This section determines which thickness of a film with (11-20) faces brings the minimum direct gap of InF3 (R-3c) to 2.86 eV within 0.03 eV, using PBEsol in the unnamed plane-wave code. Calculations are available only at 5.4, 8.1, 10.8 and 13.5 Å.

The search starts at 8.1 Å, where the result is 3.12 eV. This is too high, and a single run does not show which direction lowers it, so a second run is made at 5.4 Å. It gives 3.52 eV. Reversing the direction of the last step, the next run at 10.8 Å gives 2.98 eV. Moving further in the same direction, to 13.5 Å, gives 2.86 eV. With this result inside the tolerance, the search is complete.